**Finding the biaxial strain in the (001) plane that gives HgI2 (P4_2/nmc) a wanted strain normal to the plane**

At which biaxial strain in the (001) plane does the strain normal to the plane of HgI2 (P4_2/nmc) reach 3.2 %, within 0.3 %? To answer this, calculations with PBE+D3(BJ) in VASP 6.6.1 are run at several settings. The settings available for the runs are limited to -2.4, -1.2, +1.2 and +2.4 %.

The first run, at -1.2 %, gives 1.7 %. The result up to this point is too low. It is known that a crystal that is stretched in a plane usually gets thinner across it, so the setting has to be shifted accordingly, and with -2.4 % the calculation gives 3.3 %.

Since this is within the tolerance, no further runs are needed, and the search ends after two runs. The runs, interpolated, put the setting for exactly 3.2 % at approximately -2.33 %.